**Searching crystals that contain gallium for a target longitudinal speed of sound**

Our goal is a longitudinal speed of sound of 3.121 km/s, within 0.200 km/s, among 12 crystals that contain gallium. We run MACE-MPA-0 in MACE 0.3.16 on one candidate at a time.

We already know the mean atomic mass of all candidates. Here it is:

| candidate | mean atomic mass (u) |
|---|---|
| ScGaIn4N6 (C2/m) | 54.8 |
| Zn2GaAgS4 (Aem2) | 54.6 |
| Ga5SbAs4 (Cm) | 77.0 |
| GaInO3 (R3m) | 46.5 |
| GaIn3As4 (P-43m) | 89.2 |
| La2GaInNi8 (P-6m2) | 77.7 |
| GaInBiAs (Cm) | 117.1 |
| YSc2GaN4 (R-3m) | 38.1 |
| Al2Ga2SiO8 (C2/m) | 26.9 |
| Mn2GaTlNi4 (R-3m) | 77.3 |
| GaIn2Bi2P (I-4m2) | 124.7 |
| GaIn4Sb4N (Cm) | 103.0 |

We can use a trend from earlier results here. For crystals that contain gallium, those with a higher mean atomic mass mostly have a lower longitudinal speed of sound.

The first candidate is GaIn4Sb4N, and its longitudinal speed of sound comes out as 3.537 km/s.

Too high. We pick GaInBiAs, whose mean atomic mass is higher at 117.1 u, and obtain 3.159 km/s.

This is the crystal we were looking for, so the search stops here.